TiSiC2 (R3m): band gap controlled by strain along [0001] under uniaxial stress

Which strain along [0001] under uniaxial stress gives TiSiC2 (R3m) a band gap of 2.11 eV, to within 0.01 eV? HSE06+D3(BJ) runs in the unnamed plane-wave code settle this. All calculations use structures relaxed earlier with PBEsol. Only the settings -1.6, -0.8, 0, +0.8 and +1.6 % are available for runs.

The search starts at 0 %, which gives 2.06 eV. Too low. With one run the direction is unknown, so a second run is made at +0.8 %. It gives 2.03 eV. The last two runs give a linear estimate of about -1.33 %. At -1.6 %, the nearest available setting, the result is 2.11 eV. The result is close enough to 2.11 eV, and the search is complete after three runs.